Selecting a crystal by minimum direct gap from crystals with the zinc-blende structure

Among 11 crystals with the zinc-blende structure, one with a minimum direct gap of 3.97 eV, within 0.20 eV, was sought by calculating candidates in sequence with VASP and HSE03. All structures had first been relaxed using PBE.

Below, each candidate is listed with its mean atomic mass, which is already known.

| candidate | mean atomic mass (u) |
|---|---|
| AlAs | 51 |
| GaN | 42 |
| AlN | 20 |
| CdS | 72 |
| CdSe | 96 |
| GaAs | 72 |
| TlCl | 120 |
| InN | 64 |
| CdTe | 120 |
| SiC | 20 |
| AlP | 29 |

Earlier results for crystals with the zinc-blende structure show that those with a higher mean atomic mass mostly have a smaller minimum direct gap, and I used this to guide the choice.

A first calculation for CdS gave 1.87 eV. This is too low, so I turned to a crystal with a lower mean atomic mass: AlP, whose mean atomic mass is 29 u. It gave 3.78 eV. This crystal is the one that was sought, and the search ended after two runs.